One candidate at a time, calculations with r2SCAN in VASP 6.6.1 determine the effective hole mass until one of 16 crystals of space group P3m1 gives 0.25 mₑ within 0.05 mₑ. The geometries rest on a prior relaxation with PBEsol, a different method from the one used for the values. Each candidate already has a calculated minimum direct gap from earlier work, listed here:

```
candidate    minimum direct gap (eV)
AlGaInP3                        1.55
MgZn4O5                         1.41
Zn4TeSe3                        1.12
Be3Cd3SeS5                      2.19
ScAl5N6                         3.45
HfSi3C4                         1.22
Zn2Cd4Se3S3                     1.24
LaLuO3                          4.90
Cd2HgSeS2                       0.43
ZrSi3C4                         0.77
TiSi3C4                         1.33
ZrSiGe2O8                       3.98
Cd2HgTe2Se                      0.32
YAuTe2                          0.36
LiInTe2                         0.36
ScAlInN3                        1.70
```

In earlier results for crystals of space group P3m1, the effective hole mass is mostly larger when the minimum direct gap is larger. The candidates are chosen with this in mind.

A calculation for YAuTe2, the first candidate, gives an effective hole mass of 0.12 mₑ.

The result falls short of the target. The search moves to a larger minimum direct gap and takes Cd2HgSeS2 (0.43 eV), which gives 0.17 mₑ.

Since the value lies below the target, the search picks ZrSi3C4, whose minimum direct gap of 0.77 eV is larger. It gives 0.26 mₑ.

This crystal is the one the search looks for, so the search stops here.